The question was which of 9 crystals that contain nitrogen has a static permittivity of 8.6, within 0.4. We calculated the static permittivity for one candidate at a time with PBEsol in VASP 6.6.1.

The table below lists the band gap of each candidate, taken from earlier calculations.

```
candidate          band gap (eV)
Zn3Si2GeN6 (C2/m)            1.5
LiCNO (R3m)                  4.7
SrCaBrN (P2/m)               1.9
Li3BN2 (I4_1/amd)            3.2
CaAlNO (Pmc2_1)              1.8
AlN (wurtzite)               4.1
YAl2InN4 (P3m1)              1.3
Si2N2O (Imm2)                4.7
Ti2SiGeN4O2 (P1)             2.5
```

Earlier results had shown that, for crystals that contain nitrogen, the band gap and static permittivity mostly move in opposite directions, a larger band gap going with a lower static permittivity. This informed the choice.

The first candidate was SrCaBrN, and its static permittivity came out as 17.0. This was too high, so a crystal with a larger band gap came next: Li3BN2, whose band gap is 3.2 eV. It gave 13.2. Since the result was too high, we chose AlN, with a larger band gap (4.1 eV). Its result was 8.6. It was within the tolerance, so this crystal was the one sought and the search stopped.